## Pressure as a handle on the mean nearest-neighbour distance of ZrSe2 (CdI2 type)

Here's a search for the pressure at which ZrSe2 (CdI2 type) has a mean nearest-neighbour distance of 2.6822 Å (tolerance 0.0007 Å). All runs are PBE+D3(BJ), done in VASP. We can only run at 0, 0.5, 1 and 2 GPa, which means the closest match among those is the best we can report.

At 0 GPa, the first calculation comes out at 2.6859 Å. The current value is too high, and pressure usually brings the atoms closer together. That makes 1 GPa the sensible next step. It gave 2.6783 Å. From the last two runs, a linear estimate gives about 0.49 GPa. The next run is at 0.5 GPa, the closest setting available, and it gives 2.6820 Å. This one is inside the tolerance, which ends the search.